The volume per atom of crystals that contain calcium and the choice of a candidate

Calculations with PBE in the unnamed plane-wave code are made for one candidate after another, to find which of 9 crystals that contain calcium has a volume per atom of 25.5 Å³ within 0.8 Å³.

Known values of the mean atomic mass for the candidates are as follows.

<table>
<tr><th>candidate</th><th>mean atomic mass (u)</th></tr>
<tr><td>CaB3F4 (Im-3m)</td><td>18.56</td></tr>
<tr><td>Ca3Se (Cu3Au type)</td><td>49.80</td></tr>
<tr><td>CaB3 (I4/mmm)</td><td>18.13</td></tr>
<tr><td>CaCo (zinc blende)</td><td>49.51</td></tr>
<tr><td>CaHf (P4/mmm)</td><td>109.28</td></tr>
<tr><td>Ca3O2 (R-3m)</td><td>30.45</td></tr>
<tr><td>CaB6 (C2/m)</td><td>14.99</td></tr>
<tr><td>Ca2PbSe3 (P6/mmm)</td><td>87.38</td></tr>
<tr><td>Ca3Ru2Te (P-4m2)</td><td>75.00</td></tr>
</table>

Previous calculations on crystals that contain calcium show a tendency for the volume per atom to be larger when the mean atomic mass is higher, and this informs the selection. The first candidate is Ca3Ru2Te, whose volume per atom comes out as 35.2 Å³. As the value is above the target, CaCo is tried next, having a lower mean atomic mass (49.51 u). It yields 31.8 Å³. The result exceeds the target, so the search turns to a lower mean atomic mass. With CaB3F4, whose mean atomic mass is 18.56 u, the value is 12.1 Å³. A linear estimate places the target at a mean atomic mass of about 39.61 u. Among the remaining candidates, Ca3O2 is nearest with 30.45 u, and its result is 18.6 Å³. The search ends here without a match. On the results so far and the rule guiding the search, the sought crystal should have a mean atomic mass between 30.45 u and 49.51 u, but none of the untried candidates falls in that range. The nearest result was that of CaCo, at 31.8 Å³.